The question here is at which biaxial strain in the (001) plane the mean nearest-neighbour distance of TaNbRh6 (P4/mmm) reaches 2.61 Å, within 0.01 Å. I answered it with r2SCAN calculations in VASP. I could run the calculations only at the following settings: -4.5, -3, -1.5 and 0 %.

At 0 %, the first calculation yielded 2.73 Å. The last result was too high, and because stretching a crystal usually moves its atoms apart, the following run used -1.5 %. It returned 2.69 Å.

According to a linear estimate, the target lies at about -4.5 %. The run at -4.5 %, as close to this as the settings allow, gave 2.61 Å. This is within the tolerance, so the search ended there after three runs.